Using LDA calculations in GPAW, one crystal at a time, we look among 12 films that contain selenium for an electron affinity of 4.86 eV, within 0.04 eV. The calculations were done on structures relaxed beforehand with a separate method, PBE. From earlier calculations we have the band gap for each candidate. These values are shown below.

| candidate | crystal structure | film | band gap (eV) |
|---|---|---|---|
| Cu6Ag2SeO3(0001) | – | 12 Å, Se at the surface | 0.897 |
| Te5Se(100) | C2 | 5.8 Å | 0.236 |
| MgZnSeS(11-20) | P3m1 | 12.1 Å | 2.134 |
| Zn2CdSe2S(010) | Cm | 6.1 Å | 1.722 |
| Be3Se2S(11-20) | – | 11 Å, S at the surface | 4.260 |
| ZnSe(110) | zinc blende | 6.1 Å | 1.758 |
| GaCuSe2(110) | I-42d | 6.0 Å | 0.755 |
| Zn3TeSeS(010) | Cm | 8.2 Å | 1.862 |
| SnPbSe2(100) | P4/nmm | 4.3 Å | 1.210 |
| Ge3TeSeS(010) | Cm | 8.0 Å | 0.948 |
| Mg4Te3Se(11-20) | P3m1 | 11.3 Å | 2.268 |
| Pb2SeS(110) | P4mm | 18.4 Å | 0.869 |

For films that contain selenium, earlier results indicate that band gap and electron affinity mostly run against each other. A larger band gap tends to mean a smaller value of electron affinity, and we let this steer the search.

The first candidate is MgZnSeS(11-20), and its electron affinity comes out as 4.10 eV.

We are below the target and therefore move to a smaller band gap. For SnPbSe2(100), at 1.210 eV, we find 3.78 eV.

The step to SnPbSe2(100) went against the rule of thumb and away from the target. The band gap alone does not settle the matter, so we go on. Since the result is too low, we choose Te5Se(100), whose band gap of 0.236 eV is smaller. The calculation gives 5.47 eV.

Joining the last two results by a straight line, we expect the target near a band gap of 0.588 eV. The closest remaining candidate is GaCuSe2(110), at 0.755 eV, which yields 4.83 eV.

This is the crystal we were looking for, and it took four runs to find it.